We ask at which share of Ge replaced by Si the volume per atom of ZnGeN2 (Pna2_1) reaches 10.040 Å³, within 0.050 Å³. We answer this with LDA calculations in VASP 6.6.1. Calculations are available only at 0, 25, 50, 75 and 100 %.

At 50 %, the first calculation yields 10.536 Å³.

This value is too high. One run does not show the direction, so we try 0 %. It gives 11.046 Å³.

The last two runs define a straight line. This line meets the target at about 99 %. We use 100 %, the nearest available setting, and obtain 10.054 Å³.

The result 10.054 Å³ at 100 % lies within the tolerance. The search ends after three runs.